Locating a chosen band gap among crystals of space group P-3m1 that contain chlorine

We screen 13 crystals of space group P-3m1 that contain chlorine for a band gap of 1.69 eV, with a tolerance of 0.20 eV. Each calculation uses PBEsol in VASP 6.6.1 and treats a single candidate. The table gives the volume per atom of the candidates, taken from earlier calculations.

| candidate | volume per atom (Å³) |
|---|---|
| Cs2ScAuCl6 | 28.483 |
| Rb2CuAsCl6 | 25.430 |
| K3BrCl2 | 31.995 |
| CsRbCl2 | 37.861 |
| Rb2CuBiCl6 | 27.966 |
| Rb2ZnNiCl6 | 24.427 |
| Cs2ScCuCl6 | 26.878 |
| Cs2ScAgCl6 | 28.646 |
| Li5AgCl6 | 16.949 |
| Li2AuCl3 | 17.824 |
| Rb2CuSbCl6 | 27.094 |
| Rb2ZnCoCl6 | 24.594 |
| Ti2NCl | 12.495 |

In earlier results for crystals of space group P-3m1 that contain chlorine, a larger volume per atom usually accompanies a larger band gap. Candidates are chosen with this in mind.

We compute Rb2CuAsCl6 first and obtain 1.46 eV. This falls short of the target. The next candidate has a larger volume per atom. We choose Cs2ScCuCl6, with 26.878 Å³, which yields 1.75 eV. The search is complete after two runs, as this crystal meets the target within the tolerance.